This memo tracks a search over 10 crystals of space group R3m that contain sulfur. Target isotopically pure lattice thermal conductivity at 300 K: 10.0 W/(m K), within 0.6 W/(m K). Runs use PBEsol in the unnamed code, one crystal at a time. Debye temperature for each candidate, known from earlier calculations:

| candidate | elastic Debye temperature (K) |
|---|---|
| Cd5Te2Se2S | 174.4 |
| Mg2Cd2TeS3 | 228.8 |
| Cd5TeSeS3 | 191.0 |
| Cd5Se4S | 188.5 |
| CuGeAsS | 326.1 |
| Zn5Te2Se2S | 259.4 |
| Zn5Cd2S7 | 302.3 |
| Zn5Cd2Te6S | 204.6 |
| Hg5Se4S | 148.3 |
| Al4CdAs4S | 343.5 |

For crystals of space group R3m that contain sulfur, earlier results show a trend: those with a higher Debye temperature mostly have a higher isotopically pure lattice thermal conductivity at 300 K. The search uses this.

Start: Zn5Te2Se2S, with an isotopically pure lattice thermal conductivity at 300 K of 8.9 W/(m K). Below target. Next candidate: Zn5Cd2S7, whose Debye temperature is higher at 302.3 K. Result: 9.9 W/(m K). This is the crystal that was looked for. The search ends after two runs.